Which of 15 crystals of space group Fm-3m has a mean nearest-neighbour distance of 2.8000 Å, within 0.0500 Å? To answer this, we run PBEsol calculations in SIESTA, one candidate at a time. The following table gives the mean atomic mass for each candidate, which is known before the search.

```
candidate	mean atomic mass (u)
Ba2ZrPbO6	66.91
K2TaBr6	82.06
TlPb3	206.49
GaPb3	172.83
Sr2ZrPbO6	56.97
Ba2YBiO6	66.85
Na2InAgF6	38.27
Cs2GeF6	50.27
FeNi3	57.98
Sr2NbPbO6	57.13
InPb3	184.10
SrTi2PbO6	48.65
Ba2ZrTaO6	64.28
Rb2ScTlCl6	63.30
Li3Au	54.45
```

Earlier results show a trend for crystals of space group Fm-3m. When their mean atomic mass is higher, their mean nearest-neighbour distance is mostly larger as well, so I let this guide the choice.

1. Our first calculation treats Li3Au and gives a mean nearest-neighbour distance of 2.6822 Å.
2. With the result below the target, we turn to a higher mean atomic mass. The candidate Ba2ZrPbO6 has a mean atomic mass of 66.91 u and gives 2.2649 Å.
3. The rule of thumb fails for Ba2ZrPbO6, whose result lies further from the target. Clearly the mean atomic mass does not tell the whole story, and the search goes on. With the result below the target, we turn to a higher mean atomic mass. The candidate GaPb3 has a mean atomic mass of 172.83 u and gives 3.3256 Å.
4. Because the result is too high, we move to a lower mean atomic mass and choose K2TaBr6 (82.06 u). Its result is 2.7873 Å.

This matches 2.8000 Å within the tolerance, so the search ends here after four runs.